Matching a wanted minimum direct gap across crystals that contain zinc

The question here is which of 11 crystals that contain zinc has a minimum direct gap of 1.485 eV, within 0.100 eV. The minimum direct gap is calculated for one candidate at a time with r2SCAN0 in VASP. A prior relaxation with PBE provided the crystal structures on which these calculations are based. Each candidate's mean atomic mass is already known and serves as a guide. The values are listed below.

| candidate | mean atomic mass (u) |
|---|---|
| ZnS (P6_3mc) | 48.7 |
| ZnPb3Se4 (R-3m) | 125.4 |
| RbZn2AsS (I-4m2) | 64.6 |
| Zn2Cd2TeSe3 (Fmm2) | 90.0 |
| Zn5TeSeS3 (R3m) | 63.0 |
| ZnSiN2 (P3m1) | 30.4 |
| MgZn2O3 (P3m1) | 33.8 |
| MgZn2Te3 (P3m1) | 89.6 |
| MgZn2S3 (P3m1) | 41.9 |
| MgZn2HgO4 (P3m1) | 52.5 |
| LaZnPO (P4/nmm) | 62.8 |

The choice is guided by earlier results for crystals that contain zinc, where the minimum direct gap is mostly smaller when the mean atomic mass is higher.

For LaZnPO, the first crystal calculated, the minimum direct gap is 2.388 eV.

With the last result too high, MgZn2Te3 is chosen next for its higher mean atomic mass of 89.6 u. Its calculation gives 3.095 eV.

For MgZn2Te3 the value moved away from the target, which the rule of thumb did not predict. The mean atomic mass therefore does not decide the outcome alone, and the search continues. Since the result lies above the target, a crystal with a higher mean atomic mass is taken next: ZnPb3Se4, at 125.4 u, which gives 1.476 eV.

This crystal satisfies the target within the tolerance, which ends the search after three runs.